Among 11 crystals of space group R-3m, we seek one whose maximum zone-centre phonon frequency without LO shift is 579 cm⁻¹, to within 20 cm⁻¹. Each candidate is calculated in turn with PET-OMAD-S, using UPET.

Earlier calculations provide the volume per atom for every candidate. These values are collected below.

```
candidate   volume per atom (Å³)
Li3Ga2                    14.670
Hf2AlC                    16.290
Li3Al2                    15.931
Hf3Nb2CN4                 11.181
Sr2Zn4InTl                22.097
Li3In2                    18.422
TiSnN2                    12.059
Hf3NbN4                   11.151
TaAgAs2                   17.952
Ta2SiC                    13.739
TaWGe2                    17.009
```

Since earlier results for crystals of space group R-3m show that a larger volume per atom mostly accompanies a lower maximum zone-centre phonon frequency without LO shift, we let the volume per atom guide the choice. Starting with TiSnN2, we obtain 504 cm⁻¹. As the result is too low, we proceed to Hf3NbN4, whose volume per atom of 11.151 Å³ is smaller. The calculation gives 569 cm⁻¹. This meets the requirement, and the search is complete after two runs.